### Setting the biaxial strain in the (0001) plane to obtain a target in-plane stress for NiO2 (P-3m1)

We want to know the biaxial strain in the (0001) plane for which the in-plane stress of NiO2 (P-3m1) comes to -5.7 GPa within 0.8 GPa. Calculations with r2SCAN+rVV10, carried out in the unnamed plane-wave code, will tell us. You are limited to the settings -1.5, -0.75, +0.75 and +1.5 %, and no runs can be made at values in between.

At +1.5 %, where we start, the calculation gives 6.8 GPa. Since the value is too high and more stretching needs more tensile stress, there is no need to test settings on the other side. The next run, at -0.75 %, produces -3.6 GPa. If we draw a straight line through the two most recent results, it meets the target near -1.20 %. We therefore run at -1.5 %, the closest setting we can use, and get -7.4 GPa. The search ends without a match. The neighbouring settings -1.5 % and -0.75 % give results on either side of the target of -5.7 GPa, but neither falls within the tolerance. The closer of the two is -1.5 %, with -7.4 GPa, and a straight line between the two results would reach the target at about -1.16 %.